Among 9 crystals of space group P3m1, we look for one whose mean nearest-neighbour distance comes to 2.721 Å, allowing 0.009 Å. The mean nearest-neighbour distance is obtained with PBEsol in GPAW 26.7.0, candidate by candidate. Already available for all candidates is the mean atomic mass, listed in the following table.

```
candidate     mean atomic mass (u)
Pb2TeS                       143.5
MgPb5Te3Se3                  140.0
TaNbMo                       123.3
In2CuAg                      100.3
CdHg2Te2Se                   141.3
MgZn2CdTe4                    97.2
Mg2Cd4Te3Se3                  93.2
CdSiBi2                      139.6
Ni2AgSn2                      92.5
```

Earlier results for crystals of space group P3m1 show that those with a higher mean atomic mass mostly have a larger mean nearest-neighbour distance. This trend guides the choice of candidates.

The first candidate is MgZn2CdTe4, whose mean nearest-neighbour distance comes out at 2.671 Å. The result lies below the target. The next candidate therefore has a higher mean atomic mass, namely In2CuAg at 100.3 u, and gives 2.727 Å. The crystal sought is therefore this one, found within the tolerance of the target after two runs.